Finding the strain along [11-20] under uniaxial stress that gives CaAgAs (P6_3/mmc) a chosen mean nearest-neighbour distance

Wanted is the strain along [11-20] under uniaxial stress at which the mean nearest-neighbour distance of CaAgAs (P6_3/mmc) comes to 2.783 Å, give or take 0.001 Å. The answer comes from calculations with r2SCAN in VASP. Runs are possible only at 0, +1, +2 and +3 %.

A first calculation at 0 % yields 2.793 Å. The first run used a setting at one end of the range. Its value was too high. Only settings on one side remain. The next run uses +1 %. It gives 2.788 Å. A linear estimate from the last two runs puts the target at about +2.0 %. The closest setting on offer is +2 %. It gives 2.782 Å. This meets the target of 2.783 Å. The search took three runs.